We search for the biaxial strain in the (010) plane at which the volume per atom of Sr3ZrSn2O9 (Cmmm) equals 13.76 Å³ within 0.03 Å³, using PBEsol in VASP. Runs can only be done at -2, -1, 0, +1 and +2 %. Nothing in between is available.

Starting at 0 %, the calculation returns 13.66 Å³.

The value so far is too low. Since stretching a crystal usually gives it more volume, the next run moves to +2 %, which gives 14.01 Å³.

A straight line through the last two runs reaches the target at about +0.6 %. The nearest available setting is +1 %, which gives 13.83 Å³.

No available setting meets the tolerance. The neighbours 0 % and +1 % bracket 13.76 Å³, and of these +1 % comes closest at 13.83 Å³. Linear interpolation puts the target near +0.6 %.